**Tuning the mean nearest-neighbour distance of Zn5Se4S (R3m) through the biaxial strain in the (0001) plane**

To find the biaxial strain in the (0001) plane at which Zn5Se4S (R3m) attains a mean nearest-neighbour distance of 2.404 Å, within 0.001 Å, we performed a series of WC calculations with SIESTA 5.4.2. Since runs are possible only at -0.5, 0, +0.5 and +1 %, the answer is restricted to these values.

The search started from 0 %, which gives a value of 2.400 Å.

It is known that stretching a crystal usually moves its atoms apart. As the current result was too low, this pointed to +1 % as the next setting, and the run there gave 2.409 Å.

Drawing a straight line through the last two points suggests that the target is reached at roughly +0.44 %. At the nearest available setting, +0.5 %, the calculation yields 2.404 Å.

This is close enough to the target of 2.404 Å to fall within the tolerance, which ended the search.